In this exercise, the share of Ga replaced by Al is varied until the formation energy of Ga2O3 (C2/m) lies within 0.0600 eV/atom of -3.0685 eV/atom. The formation energy is calculated with LDA in GPAW 26.7.0. Keep in mind that calculations are possible at 0, 25, 50, 75 and 100 % only.

At 0 %, the first run gives -2.1404 eV/atom.

Since the starting setting was an extreme one and its result came out too high, the search can only move in one direction. Trying 25 % gives -2.4352 eV/atom.

A straight line through the last two runs reaches the target at about 79 %. The nearest available setting is 75 %, which gives -3.0423 eV/atom.

This result lies within the tolerance, and the search ends here.